To locate the biaxial strain in the (001) plane giving a volume per atom of 13.66 Å³ (within 0.04 Å³) for Ti4Ni3PtSi4 (Pm), a series of PBEsol calculations was run in the unnamed plane-wave code. The grid of settings comprised -2.4, -1.2, 0, +1.2 and +2.4 % only.

A first calculation was made at 0 % and gave 13.25 Å³. The value obtained so far was too low. Since stretching a crystal usually gives it more volume, the next run used +2.4 %, which gave 13.67 Å³. The value was within the tolerance, and the search was complete after two runs.